This search looked for a crystal among 13 crystals that contain caesium whose effective hole mass came to 1.966 mₑ within 0.060 mₑ, calculating each candidate in turn with LAK in VASP 6.6.1. Values of the band gap, taken from earlier calculations, were available for all candidates and are listed below.

```
candidate                   band gap (eV)
CsI (rock salt)                      4.22
CsGeBr3 (cubic perovskite)           0.99
CsLuSe2 (R-3m)                       2.37
CsSnF3 (R3c)                         3.93
CsPt2Te3 (R-3m)                      0.80
CsSnP (P6_3mc)                       0.87
CsCdBrCl2 (P4/mmm)                   2.34
CsPbBr3 (Pnma)                       3.39
CsSnBr3 (Pnma)                       2.89
CsZnSb (P-6m2)                       0.68
CsCaBr3 (cubic perovskite)           5.19
Cs2AgSbBr6 (Fm-3m)                   1.38
CsF (rock salt)                      5.96
```

In earlier results for crystals that contain caesium, those with a larger band gap had mostly shown a larger effective hole mass. The candidates were selected on this basis.

The first candidate, CsSnF3, gave an effective hole mass of 1.259 mₑ.

Since the value was below the target, the search moved to a larger band gap with CsF, at 5.96 eV, which gave 1.933 mₑ.

This crystal met the tolerance, and the search stopped after two runs.